We look for the crystal among 14 crystals that contain silicon whose minimum direct gap is 6.668 eV, within 0.300 eV, and calculate the minimum direct gap of one candidate at a time with GLLB-SC in GPAW 26.7.0. We take the geometries from an earlier relaxation with PBE.

The known mean atomic mass of the candidates is collected in the following table.

```
candidate   structure  mean atomic mass (u)
SiC              P3m1                    20
Si3Ge13            Cm                    64
RbAlSiO4         P6_3                    29
HfSiO4          I-4m2                    45
ZrSiO4           Cmmm                    31
Si3Sn            Fmm2                    51
Hf3Si3N8         Imm2                    52
HfSi2O6            C2                    37
Li2MgSi2O6        R-3                    17
GeSiC2          P-4m2                    31
RuSi            P2_13                    65
TiSi2O6            C2                    22
TiSi5C6          P3m1                    22
Si6Ge5Sn           Cm                    54
```

Among crystals that contain silicon, a higher mean atomic mass mostly goes with a smaller minimum direct gap, as earlier results show. The search uses this to pick candidates.

For the first candidate, HfSi2O6, the calculation gives 9.304 eV. To bring the result down, the next candidate is Si3Sn, whose mean atomic mass of 51 u is higher. It gives 0.555 eV. From the last two results, a linear estimate places the target at a mean atomic mass of about 41 u. We choose HfSiO4, whose mean atomic mass of 45 u is nearest, and obtain 6.856 eV. This matches the target of 6.668 eV, and the search stops after three runs.